We want the biaxial strain in the (0001) plane at which Be (hcp) has a maximum zone-centre phonon frequency without LO shift of 701.21 cm⁻¹, within 1.00 cm⁻¹. To find it, runs are made with PET-OMAD-S in UPET 0.3.1. Runs are possible at -0.8, 0, +0.8 and +1.6 % and at no other settings.

The first run, at +1.6 %, gives 688.69 cm⁻¹. With the first run already at an end of the range and its value too low, there was just one direction left to go. Moving that way to +0.8 % gave 693.55 cm⁻¹. Drawing a straight line through the last two results, we expect the target at about -0.46 %. The nearest setting we can use is -0.8 %. It gives 709.60 cm⁻¹. A linear estimate from the last two runs puts the target at roughly +0.04 %. We therefore run at 0 %, the closest available setting, and obtain 701.32 cm⁻¹. The result falls within the tolerance, so no further runs are needed. In all, four runs were made.